Using VASP with PBEsol, we searched for the share of Si replaced by Ge that brought the lattice parameter c of NaGaSi2O6 (C2/c) to 5.333 Å, within a tolerance of 0.009 Å. Only the settings 0, 25, 50, 75 and 100 % were available for the calculations.

We started at 0 % and obtained 5.295 Å.
With the first result too low at an end of the available range, all remaining candidates lay on a single side. 50 % was tried next and gave 5.391 Å.
A linear estimate based on the last two runs gave about 20 %, and the next calculation was made at the nearest setting, 25 %. It gave 5.335 Å.
The target of 5.333 Å was thus met within the tolerance, and no further runs were made.